Our aim is to tune the strain along [100] under uniaxial stress until the uniaxial stress of K2TaNbO6 (P4mm) equals 4.190 GPa within 0.400 GPa, with every step computed using PET-MAD-S 1.6 in UPET. The calculations, however, can only be carried out at -1.5, -0.75, +0.75 and +1.5 %, and at no other settings.

We begin at −0.75 %, where the calculation yields −2.231 GPa. The result up to this point is too low. It is known that more stretching needs more tensile stress, so the setting has to be shifted accordingly, and with +0.75 % the calculation gives 2.204 GPa. Drawing a straight line through the two latest results, we expect the target near +1.42 %. We therefore run at +1.5 %, the closest setting available, and obtain 4.331 GPa. Since this is within the tolerance, no further runs are needed, and the search ends after three runs.